We look among 15 crystals of space group P6_3/m for a mean nearest-neighbour distance of 2.56 Å, within 0.07 Å. The mean nearest-neighbour distance is computed for a single candidate at a time, using PET-OMat-S in UPET.

The mean atomic mass of every candidate is already known. The table lists it.

| candidate | mean atomic mass (u) |
|---|---|
| Si3Sb4 | 81.61 |
| V3S4 | 40.15 |
| CeH3O3 | 27.31 |
| LaCl3 | 61.31 |
| Ti3Se4 | 65.64 |
| Si3P4 | 29.74 |
| SmH3O3 | 28.77 |
| DyH3O3 | 30.50 |
| Sn3Sb4 | 120.45 |
| Ge3P4 | 48.83 |
| Ge3As4 | 73.94 |
| LaH3O3 | 27.13 |
| Sn3As4 | 93.69 |
| Si3As4 | 54.85 |
| LaF3 | 48.98 |

Among crystals of space group P6_3/m, a higher mean atomic mass mostly goes with a larger mean nearest-neighbour distance, according to earlier results. The search uses this to pick the next candidate.

The first candidate is SmH3O3. Its mean nearest-neighbour distance comes out at 1.19 Å. That falls short. Next is Si3Sb4, whose mean atomic mass is higher at 81.61 u. The calculation yields 2.66 Å. Draw a straight line through the last two points. It reaches the target at a mean atomic mass of roughly 78.02 u. Ge3As4, at 73.94 u, is the closest match left. It gives 2.52 Å. This is the crystal the search was looking for.